The task is to find the pressure at which WSnO5 (I4mm) has a mean nearest-neighbour distance of 1.878 Å, give or take 0.002 Å. We use MACE-MPA-0 in MACE and try one setting after another. Only 0, 2, 4 and 8 GPa are available as settings for the runs, and any answer must be chosen from among them.

Our first calculation, at 4 GPa, yields 1.870 Å. Since the result so far is too low and since pressure usually brings the atoms closer together, the sensible next step is 0 GPa. Running it gives 1.886 Å. Using a straight line through the last two points, we estimate that the target lies at about 2.0 GPa. The run at 2 GPa, the nearest available setting, yields 1.878 Å. This is close enough to 1.878 Å to count as a match, so no further runs are needed. In total we made three runs.